At which pressure does the minimum direct gap of Bi2Te2S (R3m) reach 0.860 eV, within 0.008 eV? Calculations with HSE06@PBE in GPAW answer this. Before these calculations, all structures were relaxed with a different method, PBE+D3(BJ). Runs can only be done at 0, 1.5, 3 and 4.5 GPa. Nothing in between is available.

The first run, at 3 GPa, gives 0.816 eV. The first value lies below the target. Which way to move is not yet known, so a second run follows at 1.5 GPa, with 0.858 eV. This lies within the tolerance, and the search ends.